## Finding a crystal with a set band gap among crystals that contain sulfur

The target is a band gap of 0.651 eV, within 0.100 eV. The candidates are 12 crystals that contain sulfur. Each run uses PBEsol+D3(BJ) in GPAW on one candidate. Before these calculations, all structures were relaxed with PBEsol.

The following table gives the mean atomic mass of each candidate, known beforehand.

| candidate | mean atomic mass (u) |
|---|---|
| MgCdTeS (P3m1) | 74.1 |
| Cu2ZnSnS4 (I-42m) | 54.9 |
| SiS2 (I-42d) | 30.7 |
| AuBiS2 (P3m1) | 117.5 |
| CdS (NiAs type) | 72.2 |
| Zn3HgS4 (Cm) | 65.6 |
| ZnGa2S4 (I-4) | 47.6 |
| Zn4HgSe2S3 (Cm) | 71.6 |
| K2S3 (Cmc2_1) | 34.9 |
| BaCSNCl (P2_1/m) | 46.2 |
| ZnHgSeS (P3m1) | 94.3 |
| SiSnSe2S2 (C2) | 61.5 |

Within crystals that contain sulfur, the band gap is mostly smaller where the mean atomic mass is higher. This rule from earlier results directs the search.

The search starts with SiS2. The result is 2.882 eV. The value is above the target. The next candidate should have a higher mean atomic mass. MgCdTeS has 74.1 u, and it gives 0.550 eV. The straight line through the last two results points to a mean atomic mass of about 72.2 u. The next candidate is CdS, at 72.2 u. Its value is 0.626 eV. The result matches the target of 0.651 eV within the tolerance. The search ends with this crystal.